### TiMnSi2 (P2_1): strain along [001] under uniaxial stress required for a given volume per atom

The aim was to find the strain along [001] under uniaxial stress at which the volume per atom of TiMnSi2 (P2_1) reached 12.859 Å³, within 0.005 Å³. This was determined by calculations with PBEsol in VASP. Only the settings -1, -0.5, 0, +0.5 and +1 % were open to calculation.

At +1 %, the starting point, the result was 12.916 Å³. The result up to this point was too high. Because stretching a crystal usually gives it more volume, the setting was changed to 0 %. This gave 12.868 Å³. The last step had gone the right way but not far enough, so the next run was made further on, at -0.5 %. It gave 12.844 Å³. -0.5 % and 0 % were neighbouring settings, and the target of 12.859 Å³ lay between their results, but neither result was within the tolerance. The closer one came from 0 %, with 12.868 Å³. A straight line between the two results reached 12.859 Å³ at about -0.19 %.